Control of heat capacity at 300 K in AlN (wurtzite) by pressure

Using PBEsol in Quantum ESPRESSO, runs at several settings of the pressure are made until the heat capacity at 300 K of AlN (wurtzite) lies within 0.06 J/(K·mol of atoms) of 14.35 J/(K·mol of atoms). The available settings are limited to 0, 5, 10, 15 and 20 GPa.

We start at 0 GPa, which gives 15.30 J/(K·mol of atoms). With the extreme setting already giving too high a value, only settings in one direction are left to test. Next is 10 GPa, with a result of 14.65 J/(K·mol of atoms). A straight line through the last two runs reaches the target at about 14.6 GPa. The nearest available setting is 15 GPa, which gives 14.36 J/(K·mol of atoms). This run is within the tolerance, and the search concludes after three runs.